**Adjusting pressure to reach a chosen lattice parameter c in TaSO (Pmn2_1)**

Using CP2K with PBE, the search determines the pressure at which the lattice parameter c of TaSO (Pmn2_1) equals 5.256 Å, within a tolerance of 0.010 Å. Calculations are limited to a fixed set of settings, namely 0, 1.5, 3 and 6 GPa.

The initial run is made at 6 GPa and returns 5.159 Å. It is known that pressure usually shortens the lattice parameters. With the value so far too low, the workflow continues on the side this indicates and calculates 3 GPa, which yields 5.257 Å. This result lies within the tolerance around the target of 5.256 Å, so the search stops here after two runs. An interpolation between the calculated points places the exact value of 5.256 Å at about 3.03 GPa.